Finding a crystal with a target longitudinal speed of sound among crystals of space group P4/mmm

I ask which of 10 crystals of space group P4/mmm has a longitudinal speed of sound of 6.28 km/s, within 0.09 km/s, and calculate the longitudinal speed of sound one candidate at a time with CHGNet 0.3.0 in the chgnet package.

The mean nearest-neighbour distance of each candidate is known from earlier calculations and is listed in the table below.

| candidate | mean nearest-neighbour distance (Å) |
|---|---|
| TiAg2MoO6 | 2.069 |
| KNaH2 | 2.654 |
| W3Mo | 2.757 |
| AuPt | 2.797 |
| NbPbNO2 | 2.218 |
| Sr2TiMnO6 | 2.100 |
| Ba2NbBiO6 | 2.281 |
| Sr2HfMnO6 | 2.124 |
| Sr2ZrMnO6 | 2.133 |
| SrCoCO2 | 2.046 |

For crystals of space group P4/mmm, earlier results indicate that the longitudinal speed of sound is mostly lower where the mean nearest-neighbour distance is larger. This guides my choice.

I start with Sr2HfMnO6, whose longitudinal speed of sound comes out as 5.93 km/s.

The result falls short of the target. I therefore choose SrCoCO2, whose mean nearest-neighbour distance is smaller at 2.046 Å, and obtain 6.29 km/s.

The value agrees with 6.28 km/s within the tolerance, so this crystal is the answer to the search.